Finding the strain along [0001] under uniaxial stress that gives Mg2Ni3P (R-3m) the wanted mean nearest-neighbour distance

At what strain along [0001] under uniaxial stress does Mg2Ni3P (R-3m) reach a mean nearest-neighbour distance of 2.4243 Å, within 0.0010 Å? To find out, I run calculations with PBEsol in SIESTA. For reference, the settings that can be run are 0, +0.5, +1 and +1.5 %. Values in between cannot be computed directly.

First run: at +0.5 %, the value is 2.4171 Å.

So far the result is too low. It is known that stretching a crystal usually moves its atoms apart. That points to +1.5 % as the next setting, and it gives 2.4308 Å.

From the last two runs, a linear estimate gives +1.03 %. The closest setting available is +1 %, and it gives 2.4242 Å.

The target of 2.4243 Å is now met within the tolerance, so the search ends after three runs.